# Searching crystals that contain phosphorus for a chosen minimum direct gap

This example shows how to search 10 crystals that contain phosphorus for a minimum direct gap of 0.797 eV, to within 0.080 eV, by calculating the minimum direct gap of one candidate at a time with revTPSS in VASP. Before these calculations, the crystal structures were relaxed with a different method, PBE.

The table below lists the mean atomic mass of each candidate, which is already known.

| candidate | structure | mean atomic mass (u) |
|---|---|---|
| Al4Sb3P | Amm2 | 63.02 |
| AlGaBP3 | C222_1 | 33.41 |
| Al4SbAs2P | R3m | 51.31 |
| Al2Ga3InP6 | Cm | 46.98 |
| AlGaSbP | Pm | 62.36 |
| Ga2In4As3P3 | Cm | 76.37 |
| AlGa3P4 | R3m | 45.01 |
| KSn4P3O12 | R3c | 39.94 |
| Al3As2P | P3m1 | 43.63 |
| Ga5As3P2 | I-4m2 | 63.53 |

A helpful pattern from earlier results on crystals that contain phosphorus is that a higher mean atomic mass usually comes with a smaller minimum direct gap. We follow it when choosing.

We start with AlGaSbP, whose minimum direct gap comes out as 0.304 eV. The result is below the target, so the next candidate should have a lower mean atomic mass. We choose Al4SbAs2P, with 51.31 u, and get 0.805 eV. The result is near enough to 0.797 eV, and this crystal is the one we wanted.